Adjusting pressure to set the band gap of MgF2 (Pa-3)

This search determines the pressure that brings the band gap of MgF2 (Pa-3) to 7.19 eV, within 0.05 eV. Calculations use PBEsol and are performed in VASP. Runs are available only at the following settings: 0, 5, 10 and 20 GPa.

The initial calculation at 20 GPa yields 7.91 eV. The initial run, at the outermost available setting, gave a value that is too high. One side of the range is left. 5 GPa is tried next and yields 7.16 eV. This value lies within the tolerance around the target of 7.19 eV, so the search stops here. Between the calculated points, 7.19 eV would be reached near 5.60 GPa, as obtained by interpolation.